# Finding the right band gap among crystals that contain oxygen

Which of these 15 crystals that contain oxygen has a band gap of 5.6 eV, give or take 0.2 eV? We work through them one by one with PBE+D3(BJ) runs in the unnamed plane-wave code.

Known mean atomic mass values for the candidates:

| candidate | structure | mean atomic mass (u) |
|---|---|---|
| Ba2HfO4 | I4/mmm | 73.88 |
| PbO2 | CdI2 type | 79.73 |
| BiVO4 | I4_1/a | 53.99 |
| CrO2 | P6_3/mmc | 28.00 |
| H4C2O | P2_1/c | 6.29 |
| SiO2 | P4_12_12 | 20.03 |
| OsO2 | CdI2 type | 74.08 |
| OF3 | Im-3m | 18.25 |
| Al2O3 | R-3c | 20.39 |
| ZrSiO4 | I4_1/amd | 30.55 |
| SrO | rock salt | 51.81 |
| K2O | antifluorite | 31.40 |
| AlTlTeO2 | R3m | 78.19 |
| Sn2SeO | R-3m | 83.10 |
| CaC4O4 | I4_1/amd | 16.90 |

Among crystals that contain oxygen, a higher mean atomic mass mostly goes with a smaller band gap in earlier results. We use that to guide the choice.

First candidate: AlTlTeO2, with a band gap of 0.0 eV.

That falls short. Trying a lower mean atomic mass with CaC4O4 (16.90 u) gives 3.8 eV.

Too low, so we chose H4C2O, with a lower mean atomic mass of 6.29 u. It gives 5.5 eV.

H4C2O does it, with 5.5 eV. That is three runs in total.